# Finding the thickness of a film with (10-10) faces at which CuAuSn2 (P-3m1) attains a chosen density of states near the Fermi level

I sought the thickness of a film with (10-10) faces at which the density of states near the Fermi level of CuAuSn2 (P-3m1) reaches 0.570 states/eV per atom within 0.002 states/eV per atom, using PBE calculations in GPAW 26.7.0. Calculations can be carried out only at the following settings: 3.7, 7.5, 11.2 and 14.9 Å.

I started the search at 14.9 Å, which gave 0.416 states/eV per atom. My first run, at an end of the range of settings, fell short of the target. With every remaining setting on one side of it, I continued with 11.2 Å and obtained 0.468 states/eV per atom. The result approached the target but did not reach it. Going on to 7.5 Å gave 0.567 states/eV per atom. This step went the right way but fell short, so the next run used 3.7 Å. It gave 0.571 states/eV per atom. This is close enough to 0.570 states/eV per atom to fall within the tolerance, so no further runs were needed.

Below, each of the runs described above appears in the order in which I performed it.

| thickness (Å) | DOS within 0.2 eV of the Fermi level (states/eV per atom) |
|---|---|
| 14.9 | 0.416 |
| 11.2 | 0.468 |
| 7.5 | 0.567 |
| 3.7 | 0.571 |